# Screening crystals of space group R-3 by density

We look for a density of 4.483 g/cm³, within 0.100 g/cm³, among 11 crystals of space group R-3. One crystal is calculated at a time. The method is PBE+D3(BJ), and the program is VASP. The mean atomic masses of all candidates are known in advance. They are shown below.

```json
[
  {"candidate": "LaI3", "mean atomic mass (u)": 129.90},
  {"candidate": "VCl3", "mean atomic mass (u)": 39.32},
  {"candidate": "AsHS3", "mean atomic mass (u)": 34.42},
  {"candidate": "BiI3", "mean atomic mass (u)": 147.42},
  {"candidate": "TiPS3", "mean atomic mass (u)": 35.00},
  {"candidate": "AsTe3H", "mean atomic mass (u)": 91.75},
  {"candidate": "AsHO3", "mean atomic mass (u)": 24.79},
  {"candidate": "SrSbSe3", "mean atomic mass (u)": 89.26},
  {"candidate": "ZnSnO3", "mean atomic mass (u)": 46.42},
  {"candidate": "YI3", "mean atomic mass (u)": 117.40},
  {"candidate": "MgSbSe3", "mean atomic mass (u)": 76.60}
]
```

For crystals of space group R-3, earlier data link mean atomic mass and density. A higher mean atomic mass mostly comes with a higher density. The search follows this link. First, LaI3 is calculated. It gives 4.676 g/cm³. The last result is too high. A lower mean atomic mass should help, so YI3 (117.40 u) is calculated. It gives 4.733 g/cm³. This goes against the rule of thumb. YI3 moved the result away from the target. Factors other than the mean atomic mass play a part. Since the result exceeds the target, the next candidate has a lower mean atomic mass. This is AsTe3H (91.75 u), which gives 6.662 g/cm³. The result for AsTe3H moved away from the target, against the rule of thumb. So the mean atomic mass is not all that counts. The search goes on. With the value too high, AsHO3 follows, having a lower mean atomic mass of 24.79 u. It gives 4.544 g/cm³. This crystal reaches 4.483 g/cm³ within the tolerance. The search stops here.